Finding the biaxial strain in the (11-20) plane that gives Ir (hcp) the density we want

At what biaxial strain in the (11-20) plane does the density of Ir (hcp) reach 22.00 g/cm³, to within 0.08 g/cm³? In this example we answer that question with MEAM calculations in LAMMPS 22 Jul 2025. Each calculation has to use one of the settings listed here: 0, +1.2, +2.4 and +3.6 %.

We begin at 0 %, which gives 22.53 g/cm³.

With the value currently too high, we can use the fact that stretching a crystal usually lowers its density. This points us to +1.2 %, which gives 22.15 g/cm³.

The last step went the right way but not far enough, so we go further, to +2.4 %. This gives 21.76 g/cm³.

Neither +1.2 % nor +2.4 % gives a result within the tolerance, even though the target of 22.00 g/cm³ lies between them and they are adjacent settings. The closest result is 22.15 g/cm³, from +1.2 %. If we join the two results with a straight line, the target is reached at about +1.7 %.